Sought: a crystal, out of 9 crystals of the NiAs type, whose Fermi velocity is within 0.200 ×10⁵ m/s of 5.523 ×10⁵ m/s. Method: WC. Program: GPAW. One candidate per run. Structures: relaxed with PBEsol prior to the calculations reported here.

Candidates and their known mean atomic mass:

| candidate | mean atomic mass (u) |
|---|---|
| ZrN | 52.6 |
| CoSe | 69.0 |
| ZrAs | 83.1 |
| TaN | 97.5 |
| VP | 41.0 |
| CrSe | 65.5 |
| WN | 98.9 |
| MnS | 43.5 |
| AlSb | 74.4 |

In earlier results for crystals of the NiAs type, mean atomic mass and Fermi velocity mostly rise together, with a higher mean atomic mass corresponding to a higher Fermi velocity. Candidates are chosen accordingly.

The first candidate is ZrAs. Its Fermi velocity comes out as 4.213 ×10⁵ m/s. Below target, so the next choice is TaN, with a higher mean atomic mass of 97.5 u. It yields 5.388 ×10⁵ m/s. With a deviation from 5.523 ×10⁵ m/s inside the tolerance, this crystal is the one sought.